Which biaxial strain in the (001) plane puts the in-plane stress of Al5Cu3Pt2 (P4/mmm) where we want it

The question is at which biaxial strain in the (001) plane the in-plane stress of Al5Cu3Pt2 (P4/mmm) reaches -1.22 GPa, within 0.10 GPa. I answered it with PET-OMat-S calculations in UPET. You can't pick an arbitrary value here. Runs are possible only at -1.5, -0.75, +0.75 and +1.5 %.

The first run, at -1.5 %, gives -1.48 GPa. At this point the result is too low. The physics helps here: more stretching needs more tensile stress. So +0.75 % is the sensible next step, and it returns 0.94 GPa. With the target bracketed by -1.5 % and +0.75 %, the next step is -0.75 %, which gives -0.81 GPa. Between -1.5 % and -0.75 % the result passes through -1.22 GPa, yet both land outside the tolerance. There is no setting in between to try. Of the two, -1.5 % comes closer, giving -1.48 GPa. Interpolating linearly, the target would be reached at roughly -1.21 %.